**A search among crystals of space group I-4 for a chosen band gap**

The search covered 10 crystals of space group I-4, and the aim was a band gap of 0.898 eV, within 0.100 eV. The band gap was obtained for each candidate in turn with HSE06 in VASP 6.6.1. The table below lists the volume per atom of the candidates, taken from earlier calculations.

```
candidate    volume per atom (Å³)
MgHgSn2As4                 27.946
InCdAgSiSe4                28.952
GaAuHg2Te4                 32.679
BeCu2GeSe4                 20.396
ZnAgSbO4                   16.972
ZnAgAsO4                   15.238
AlGaAg2Se4                 24.924
ZnCuAgSnSe4                25.002
Zn2AlPN4                   10.382
Zn2AlCuTe4                 28.211
```

Earlier results for crystals of space group I-4 had shown that those with a larger volume per atom mostly had a smaller band gap, and this guided the choice.

1. The first candidate was MgHgSn2As4, whose band gap came out at 0.434 eV.
2. Since the result was too low, the search moved to ZnCuAgSnSe4, a crystal with a smaller volume per atom of 25.002 Å³. Its value was 0.903 eV.

This crystal matched the target, and the search was complete after two runs.